### Finding a set energy above the bulk among sheets that contain lead

The question is which of 9 sheets that contain lead reaches an energy above the bulk of 0.35 J/m², within 0.01 J/m². Each candidate is calculated in turn, with r2SCAN+D3(BJ) in VASP 6.6.1.

The mean nearest-neighbour distance of every candidate is known from earlier calculations:

```
candidate	form	mean nearest-neighbour distance (Å)
HgPbTe2	single layer	2.8889
PbF4	2 layers	2.0431
Ga2GePbTe2	2 layers	2.5939
CdPbTe2	2 layers	2.8812
PbI2	4 layers	3.2424
SnPbI6	single layer	2.9329
ZrPbBr6	single layer	2.6873
PbO	2 layers	2.2277
HgPbSe2	3 layers	2.7047
```

Earlier data on sheets that contain lead: mean nearest-neighbour distance and energy above the bulk mostly move in opposite directions. So a larger mean nearest-neighbour distance points to a lower energy above the bulk. This guides the selection.

The search starts with Ga2GePbTe2. Result: 0.25 J/m².

This is too low. The next choice is PbO, whose mean nearest-neighbour distance is smaller, at 2.2277 Å. It gives 0.35 J/m².

This crystal is the one sought. The search ends.